Target Debye temperature: candidates among crystals of two elements

We search 17 crystals of two elements for a Debye temperature of 586.5 K, allowing 20.0 K. The Debye temperature of each candidate is computed separately with r2SCAN in the unnamed plane-wave code.

The following table gives the known mean atomic mass for all candidates.

| candidate | structure | mean atomic mass (u) |
|---|---|---|
| IrSb3 | Im-3 | 139 |
| Nb2Mo | P-3m1 | 94 |
| TaRh3 | Cu3Au type | 122 |
| AlPt3 | Cu3Au type | 153 |
| GeO2 | rutile | 35 |
| TiAl | P4/mmm | 37 |
| WO3 | P6/mmm | 58 |
| ZrRu | CsCl type | 96 |
| VAu3 | P4/mmm | 160 |
| Ge5Sn3 | P-43m | 90 |
| LaAl | CsCl type | 83 |
| Hf3Ge | Pm-3n | 152 |
| ScRh | CsCl type | 74 |
| ZrN | rock salt | 53 |
| TaAl3 | I4/mmm | 65 |
| ScCo | CsCl type | 52 |
| MoP | NiAs type | 63 |

For crystals of two elements, earlier results link a higher mean atomic mass to a lower Debye temperature in most cases. Candidates are picked with this in mind.

1. The first candidate is Nb2Mo, and its Debye temperature comes out as 319.0 K.
2. Too low. The next choice is GeO2, whose mean atomic mass of 35 u is lower, and its result is 768.1 K.
3. From the last two results, a linear estimate points to a mean atomic mass of roughly 59 u. Among those left, WO3 is closest with 58 u. It returns 585.3 K.

That meets the target of 586.5 K within the tolerance. The search ends here, after three runs.